Finding the strain along [100] under uniaxial stress at which GeO2 (rutile) has a desired volume per atom

Using LAMMPS 22 Jul 2025 with rigid-ion Morse, we searched for the strain along [100] under uniaxial stress that brought the volume per atom of GeO2 (rutile) to 9.47 Å³, within a tolerance of 0.01 Å³. Only the settings -1.6, -0.8, 0, +0.8 and +1.6 % were available for the calculations.

The first run, at 0 %, gave 9.40 Å³. Because stretching a crystal usually gives it more volume and the last result was too low, the search proceeded to +0.8 %. This run gave 9.44 Å³. A linear estimate from the last two runs placed the target near +1.40 %. The run at +1.6 %, the closest available setting, yielded 9.47 Å³. With this value within the tolerance, the search ended.